## Finding the pressure that gives LiBO2 (P2_1/c) a chosen lattice parameter a

Here the task is to find the pressure that brings the lattice parameter a of LiBO2 (P2_1/c) to 5.9022 Å, with a tolerance of 0.0070 Å. The runs are done with PET-OMAD-S in UPET 0.3.1. The runs I have available cover 0, 2, 4 and 6 GPa and nothing in between.

My first calculation is at 0 GPa. It gives 5.8248 Å.
Since the first run sat at the edge of the range and fell short, I can only move in one direction. I take 4 GPa and obtain 5.9294 Å.
With the target somewhere between the results at 0 GPa and 4 GPa, I choose 2 GPa next. There I get 5.8998 Å.
With 5.8998 Å at 2 GPa, I have reached 5.9022 Å within the tolerance, after three runs in total.